For TiAlCoIr (Pmmm), the density depends on the biaxial strain in the (010) plane. We look for the setting that gives 9.872 g/cm³, within 0.020 g/cm³, using PBE in SIESTA 5.4.2. The available settings are limited to -2, -1, 0, +1 and +2 %. Other settings cannot be computed.

A first calculation at 0 % gives 9.934 g/cm³.

Here the result is too high. Since stretching a crystal usually lowers its density, we can tell where to look rather than guess. The next run uses +1 %, and it yields 9.828 g/cm³. No setting gives a result within the tolerance. The target, 9.872 g/cm³, lies between the results for the neighbours 0 % and +1 %. The closer of these is +1 %, at 9.828 g/cm³. If we interpolate linearly, the target would be reached at about +0.6 %.